# A search over strain along [11-20] under uniaxial stress for a given volume per atom in Mg3ZnO4 (R-3m)

To see at which strain along [11-20] under uniaxial stress Mg3ZnO4 (R-3m) attains a volume per atom of 9.81 Å³, within 0.01 Å³, we run a sequence of calculations with PBE in the unnamed plane-wave code. The calculations are limited to a fixed set of settings, namely -1, -0.5, 0, +0.5 and +1 %, and no values in between are available.

We begin at 0 % and obtain 9.76 Å³. The value so far is too low. Since stretching a crystal usually gives it more volume, the next setting should lie on the side this indicates, and so we take +1 %, which gives 9.81 Å³. That lies within the tolerance of the target, so the search ends here.